Which of 16 crystals of three elements has an elastic constant C11 within 8.0 GPa of 316.1 GPa? Candidates are calculated one by one with MACE-MPA-0 in MACE.

The following values of the volume per atom come from earlier calculations on the candidates.

```json
[
  {"candidate": "TiNb3Co8 (P-4m2)", "volume per atom (Å³)": 12.7},
  {"candidate": "Nb2FeRu (P4/mmm)", "volume per atom (Å³)": 15.3},
  {"candidate": "CoRuMo2 (P3m1)", "volume per atom (Å³)": 14.1},
  {"candidate": "TiTaRu2 (Heusler)", "volume per atom (Å³)": 15.2},
  {"candidate": "La2NiS4 (I4/mmm)", "volume per atom (Å³)": 22.7},
  {"candidate": "Mg2SeS (R-3m)", "volume per atom (Å³)": 19.2},
  {"candidate": "ZnSiN2 (P3m1)", "volume per atom (Å³)": 10.9},
  {"candidate": "Mn3AlCo4 (Im-3m)", "volume per atom (Å³)": 11.8},
  {"candidate": "ZrHgS3 (R-3c)", "volume per atom (Å³)": 23.4},
  {"candidate": "MgGaCu2 (I-4m2)", "volume per atom (Å³)": 14.4},
  {"candidate": "TaCr3Si4 (R3)", "volume per atom (Å³)": 13.5},
  {"candidate": "Mn2Ni3Cu3 (P-4m2)", "volume per atom (Å³)": 12.1},
  {"candidate": "Ti2MnCo (P4/mmm)", "volume per atom (Å³)": 13.0},
  {"candidate": "YGaO3 (cubic perovskite)", "volume per atom (Å³)": 11.3},
  {"candidate": "FeAgAs (P4/nmm)", "volume per atom (Å³)": 15.4},
  {"candidate": "ZrTi4N5 (I4/m)", "volume per atom (Å³)": 10.2}
]
```

The candidates are crystals of three elements. For such crystals of three elements, earlier results link a larger volume per atom with a lower elastic constant C11 in most cases. The choice relies on this link.

1. The first candidate is FeAgAs, with an elastic constant C11 of 167.1 GPa.
2. The value falls short of the target, so the search moves to a smaller volume per atom. ZrTi4N5, at 10.2 Å³, gives 466.6 GPa.
3. Joining the two most recent results by a straight line indicates a volume per atom of about 12.8 Å³. Among those left, TiNb3Co8 (12.7 Å³) lies nearest and gives 312.3 GPa.

The value falls inside the tolerance. This is the crystal the search was for.